### Searching crystals of space group P3m1 for a target band gap

The aim is to find, among 10 crystals of space group P3m1, one with a band gap of 1.862 eV, within 0.200 eV. Candidates are calculated one by one with HSE06 in PySCF. The crystal structures were relaxed beforehand with PBEsol. Known mean atomic masses of the candidates:

| candidate | mean atomic mass (u) |
|---|---|
| CdHgS2 | 94.3 |
| SiGe5 | 65.2 |
| GaBN2 | 27.1 |
| Cd2AsBr | 94.9 |
| ScGaP2 | 44.2 |
| In4SbAs2P | 95.2 |
| LiInS2 | 46.5 |
| AlGa2InSb4 | 96.0 |
| AlBN2 | 16.5 |
| YAlN2 | 36.0 |

The choice draws on earlier results for crystals of space group P3m1: there, a higher mean atomic mass usually comes with a smaller band gap. First calculated is Cd2AsBr: 0.000 eV. Below the target. Next is SiGe5, whose mean atomic mass is lower at 65.2 u, giving 0.913 eV. Linear estimate: a mean atomic mass of about 34.3 u. Nearest remaining candidate: YAlN2, at 36.0 u, giving 3.042 eV. Drawing a straight line through the two latest points gives a mean atomic mass near 52.2 u, so LiInS2 (46.5 u) is next. It gives 1.547 eV. The last two results, joined by a straight line, place the target at a mean atomic mass of about 44.3 u. ScGaP2, at 44.2 u, is nearest and gives 1.649 eV. The search closes here. From the results and the rule used to pick candidates, the wanted mean atomic mass lies between 36.0 u and 44.2 u, and none of the untried crystals has a value in that range. Closest so far: ScGaP2, with 1.649 eV.